# Search among crystals of space group I-4m2 that contain silicon for a target elastic constant C33

The aim was to find, among 9 crystals of space group I-4m2 that contain silicon, one whose elastic constant C33 is 320.68 GPa to within 10.00 GPa. I used SevenNet-0 in SevenNet and calculated one candidate at a time. Values of the mean nearest-neighbour distance from earlier calculations are available for all candidates. They are listed here.

```
candidate   mean nearest-neighbour distance (Å)
HfNiRuSi2                                  2.45
ErMnCoSi2                                  2.45
HfCoPtSi2                                  2.44
Ti2SiGeO8                                  1.75
Si2Ge3Sn                                   2.47
LaMnCoSi2                                  2.50
Zr2SiGeO8                                  1.78
LuTaSiGeO8                                 1.78
Hf2SiGeO8                                  1.77
```

I relied on a trend seen in earlier results for crystals of space group I-4m2 that contain silicon: where the mean nearest-neighbour distance is larger, the elastic constant C33 mostly falls. My first calculation was for Si2Ge3Sn. The result is 84.03 GPa. That is too low, so I turned next to a crystal with a smaller mean nearest-neighbour distance: Zr2SiGeO8, whose mean nearest-neighbour distance is 1.78 Å. It gives 409.40 GPa. The result lies above the target, so the next candidate was HfNiRuSi2, with a larger mean nearest-neighbour distance of 2.45 Å. Its result is 295.94 GPa. The result lies below the target, so the next candidate was HfCoPtSi2, with a smaller mean nearest-neighbour distance of 2.44 Å. Its result is 322.73 GPa. So this is the crystal that the search was meant to find, reached after four runs.